We are looking among 11 tin-doped crystals for one with a substitution energy of 1.121 eV, to within 0.200 eV. Each candidate is calculated separately with PBEsol in VASP 6.6.1.

Before starting, it helps to have the change in volume per atom of each candidate at hand. These values come from earlier calculations:

```
candidate   crystal structure                      defect  change in volume (%)
Ca2Mg3In                 R-3m  Sn-doped, cell of 24 atoms                 -0.76
ScInO3                    R3c  Sn-doped, cell of 40 atoms                  0.58
LaInPd2              P6_3/mmc  Sn-doped, cell of 32 atoms                  0.05
MgMn2O4                  Fddd  Sn-doped, cell of 28 atoms                  2.83
MgIn2S4              I4_1/amd  Sn-doped, cell of 28 atoms                  0.57
Al4CuPt                  I422  Sn-doped, cell of 24 atoms                  1.98
Y2ScInN4                I-4m2  Sn-doped, cell of 32 atoms                 -0.02
TaCu2AgSe4              P-42m  Sn-doped, cell of 32 atoms                  0.04
MgSc6CdC2               Fm-3m  Sn-doped, cell of 40 atoms                 -0.79
LiBeAs                 P4/nmm  Sn-doped, cell of 24 atoms                  2.35
Sc2Si2O7                Fd-3m  Sn-doped, cell of 44 atoms                  1.31
```

A useful guide for tin-doped crystals: in earlier results, a larger change in volume per atom mostly came with a higher substitution energy. We choose candidates with this in mind. First up is Sn-doped LaInPd2, with a result of -0.301 eV. That is too low, so next we take a crystal with a larger change in volume per atom: Sn-doped ScInO3, whose change in volume per atom is 0.58 %. It gives 1.092 eV. This is within the tolerance, so the search ends with this crystal after two runs.